Calculations with PET-MAD-S 1.6+D3(BJ) in UPET are used to determine the biaxial strain in the (100) plane at which the strain normal to the plane of Ba2ZrTiO6 (Amm2) comes to 0.564 %, within a tolerance of 0.100 %. The calculations, however, can only be carried out at -2, -1, +1 and +2 %, and at no other settings.

At +1 %, the initial run gives a value of −0.571 %. The result up to this point is too low. It is known that a crystal that is stretched in a plane usually gets thinner across it, so the setting has to be shifted accordingly, and with −2 % the calculation gives 1.223 %. A linear estimate from the last two runs places the target at roughly −0.9 %, so the next run is at the nearest available setting, −1 %. It gives 0.591 %. Since this is within the tolerance, no further runs are needed, and the search ends after three runs.